**A target volume per atom among crystals that contain aluminium**

Which of these 11 crystals that contain aluminium reaches a volume per atom of 12.088 Å³, within 0.600 Å³? We find out by running PBEsol in VASP on one candidate after another.

Each candidate's mean atomic mass is known in advance, and the table lists it.

```
candidate	structure	mean atomic mass (u)
Al4FeHgSe8	F-43m	71
AlGaHgTe4	I-4	115
Al3Rh2Ru	P-3m1	65
Y2Sc3AlN6	C2/m	35
AlCo2	cubic Laves	48
Ti4AlSi3	Pm	38
LaLu2AlO6	Pmn2_1	61
Al7Cu2Ru5	P4/mmm	59
Al3AuAs2Se2	P-4m2	73
YAl2InN4	Pmmm	39
AlIn5As6	Cm	88
```

We can use a trend from earlier results. For crystals that contain aluminium, the volume per atom is mostly larger where the mean atomic mass is higher.

The first candidate is Al3Rh2Ru, and its volume per atom comes out as 13.084 Å³.

Since the result is above the target, we pick LaLu2AlO6, with a lower mean atomic mass of 61 u. Result: 13.055 Å³.

Above the target, so we choose Al7Cu2Ru5, whose mean atomic mass of 59 u is lower, and obtain 13.111 Å³.

For Al7Cu2Ru5, the value went the wrong way despite the rule of thumb. Clearly the mean atomic mass does not decide everything, and the search continues. Since the result is above the target, we pick AlCo2, with a lower mean atomic mass of 48 u. Result: 11.683 Å³.

So this is the crystal we wanted, and the search ends here.